# Pressure as a means of setting the density of GaGeSbSe4 (I-4m2)

We seek the pressure at which the density of GaGeSbSe4 (I-4m2) equals 6.180 g/cm³ to within 0.020 g/cm³. The calculations use LDA as implemented in VASP. Runs are limited to 0, 1.5, 3 and 6 GPa, and no intermediate settings are available.

At 3 GPa, the starting point, the result is 6.302 g/cm³. Physically, pressure raises the density. As the value so far is too high, the next run was made with 1.5 GPa, which yields 6.175 g/cm³. At 1.5 GPa we obtain 6.175 g/cm³, which meets the target. In total, two runs were needed.